# A hunt through crystals of four elements for a given volume per atom

Can one of 11 crystals of four elements reach a volume per atom of 28.5 Å³? A match within 0.7 Å³ counts. We test candidates one after another with PBE, run in VASP. One property is known from the start: the mean atomic mass. The table lists it for every candidate.

| candidate | structure | mean atomic mass (u) |
|---|---|---|
| Sc4Al2GaN7 | I4mm | 28.7 |
| CdHgAsI | R3m | 128.7 |
| Sr3Cd4Co3Cu5 | P6_3mc | 80.5 |
| Al3In3Co2Au2 | Pm | 93.7 |
| Ta2W3CN4 | P3m1 | 98.1 |
| LiNbTeO6 | R3 | 35.9 |
| La2ScGaO6 | P4/mmm | 48.8 |
| FeCoNi2B4 | Pmm2 | 34.4 |
| HoMn3InSe6 | P1 | 83.5 |
| Ag2Au3BrCl4 | R3m | 102.8 |
| DyGa4Fe6Au2 | Immm | 90.0 |

Among crystals of four elements, a higher mean atomic mass mostly goes with a larger volume per atom, according to earlier results. The search uses this to pick the next candidate.

1. For FeCoNi2B4, the first candidate, the volume per atom is 8.0 Å³.
2. Too low. Ag2Au3BrCl4 has a higher mean atomic mass, namely 102.8 u, so it comes next. It gives 28.1 Å³.

That matches the target of 28.5 Å³. The search ends here, after two runs.